We want the biaxial strain in the (100) plane at which ZnWO4 (P2/c) has a strain normal to the plane of 1.697 %, give or take 0.200 %. To find it we run PET-OMat-S+D3(BJ) calculations with UPET. What we have to work with is a fixed set of settings, namely -2, -1, +1 and +2 %.

The first run is at +1 %, and it comes out at -1.018 %. The value so far is too low, and since a crystal that is stretched in a plane usually gets thinner across it, the next setting to try is -1 %, which gives 1.059 %. Drawing a straight line through the last two points puts the target near -1.6 %, so we go to -2 %, the closest available setting, and get 2.116 %. So -2 % and -1 % sit next to each other in the list of settings, and the target, 1.697 %, falls between their results, yet neither is close enough. The best we can do is -2 %, which gives 2.116 %. Drawing a straight line between the two results, the target would be reached at about -1.6 %.